The question here is at which pressure the volume per atom of Cr2MoO9 (P4/mmm) reaches 12.012 Å³, within 0.030 Å³. We answer it with PET-MAD-S 1.6 calculations in UPET. For this question the available settings are 0, 2.5, 5 and 10 GPa. Intermediate values cannot be run.

A first run at 0 GPa yields 12.291 Å³. The result so far is too high, and pressure lowers the volume per atom. On that basis the search continues with 2.5 GPa, which returns 12.150 Å³. A linear estimate from the last two runs puts the target near 4.9 GPa. We run at 5 GPa, the closest setting available, and get 12.016 Å³. That is within tolerance: 5 GPa gives 12.016 Å³, against a target of 12.012 Å³.

Below, the same runs are set out in a single table, in the order in which they were carried out.

```json
[
  {"pressure (GPa)": 0, "volume per atom (Å³)": 12.291},
  {"pressure (GPa)": 2.5, "volume per atom (Å³)": 12.150},
  {"pressure (GPa)": 5, "volume per atom (Å³)": 12.016}
]
```